## Biaxial strain in its plane as a means of setting the minimum direct gap of VSbC2 (single layer)

The aim is to find the biaxial strain in its plane at which VSbC2 (single layer) has a minimum direct gap of 2.00 eV, to within 0.01 eV. Calculations were carried out with HSE06 in VASP. Before these calculations, all structures were relaxed with PBE. Runs can be carried out at -1.2, 0, +1.2 and +2.4 % and at no other settings.

The first run, at 0 %, gives 1.91 eV.
The result lies too low, and one run alone does not indicate the direction of change. A second calculation at −1.2 % yields 2.00 eV.
As this lies within the tolerance around the target value, 2.00 eV, the search stops here after two runs.